This section determines the biaxial strain in the (0001) plane for which the volume per atom of Sn2Se3S (P3m1) is 24.749 Å³ within 0.030 Å³. All runs use PET-OMat-S+D3(BJ) in UPET. Runs are available at -2.25, -1.5, -0.75 and 0 % and at no intermediate or further settings.

The run at 0 % is the first and gives 24.829 Å³. Because stretching a crystal usually gives it more volume, a value that is too high indicates which side to search. The next setting was -0.75 %, and the result was 24.699 Å³. The target of 24.749 Å³ lies between the results for -0.75 % and 0 %, which are neighbouring settings, but neither result is within the tolerance. The closest is -0.75 %, with 24.699 Å³. A straight line between the two results reaches the target at about -0.46 %.